For Mo2SeS3 (single layer), which biaxial strain in its plane gives a mean nearest-neighbour distance of 2.4161 Å within 0.0007 Å? Calculations with PBEsol in VASP decide. Given: calculations can be carried out at 0, +0.5, +1 and +2 % and at no intermediate or further setting.

At +0.5 %, the first run gives 2.4123 Å.

The value is too low. Given that stretching a crystal usually moves its atoms apart, the appropriate next setting is +1 %. The run with +1 % gives 2.4156 Å.

The target is 2.4161 Å, and this result is within the tolerance. Total: two runs.